### Choosing the pressure that gives Bi (Pm-3m) a target lattice parameter a

Here is a search problem. For Bi (Pm-3m), at which pressure does the lattice parameter a come to 3.24 Å within 0.01 Å? The runs use r2SCAN+rVV10 in VASP. Only the settings 0, 1, 2 and 3 GPa are open to us, so we work with these.

We start at 3 GPa. The result is 3.19 Å.

With the result too low, we use a piece of physics: pressure usually shortens the lattice parameters. That puts the next setting at 2 GPa, and the calculation gives 3.20 Å.

That step helped but fell short. Going on to 0 GPa gives 3.24 Å.

That is close enough to the target of 3.24 Å, and we can stop.

Here is the complete list of runs, in the order in which they were done.

| pressure (GPa) | a (Å) |
|---|---|
| 3 | 3.19 |
| 2 | 3.20 |
| 0 | 3.24 |